Find, with LDA in Quantum ESPRESSO, the biaxial strain in the (001) plane that gives In2Ge2O7 (Fd-3m) a volume per atom of 10.414 Å³ within 0.030 Å³. The available settings are -2, -1, 0, +1 and +2 %, and no others.

The first run, at 0 %, gives 10.264 Å³. The current value is too low. As stretching a crystal usually gives it more volume, +2 % is the setting to try next. It gives 10.553 Å³.

Drawing a straight line through the last two results gives roughly +1.0 %. The closest setting, +1 %, yields 10.411 Å³. This meets the target: +1 % gives 10.411 Å³, after three runs.